Task: find which of 14 crystals that contain oxygen has a maximum zone-centre phonon frequency without LO shift of 622.2 cm⁻¹, within 20.0 cm⁻¹. The maximum zone-centre phonon frequency without LO shift is calculated for one candidate at a time with PBEsol in the unnamed plane-wave code.

The table lists the mean nearest-neighbour distance for each candidate, taken from earlier calculations.

| candidate | mean nearest-neighbour distance (Å) |
|---|---|
| Ca2PtO4 (Pbam) | 2.112 |
| SrHf2PbO6 (I-42m) | 2.181 |
| Sb2O3 (P-3m1) | 2.255 |
| CaSnO3 (cubic perovskite) | 2.176 |
| CaCdSi2O6 (C2/c) | 1.747 |
| ZrTi3O8 (P2) | 1.888 |
| NaLiAl2O4 (C222_1) | 1.849 |
| BaZn3O4 (Cmmm) | 2.082 |
| Ba3ZrPb2O9 (P4/mmm) | 2.284 |
| Ba3P2O8 (R-3m) | 1.806 |
| LaLuAl2O6 (P-3m1) | 1.939 |
| NiPdO2 (R-3m) | 1.933 |
| Al2O3 (R3m) | 1.868 |
| GaInCdO4 (Imma) | 2.057 |

For crystals that contain oxygen, the maximum zone-centre phonon frequency without LO shift is mostly lower where the mean nearest-neighbour distance is larger, according to earlier results. The next candidate is chosen on this basis. The first candidate is ZrTi3O8, with a maximum zone-centre phonon frequency without LO shift of 793.5 cm⁻¹. Too high. A candidate with a larger mean nearest-neighbour distance is next, GaInCdO4 (2.057 Å), which gives 626.5 cm⁻¹. The search stops here, since this crystal matches 622.2 cm⁻¹.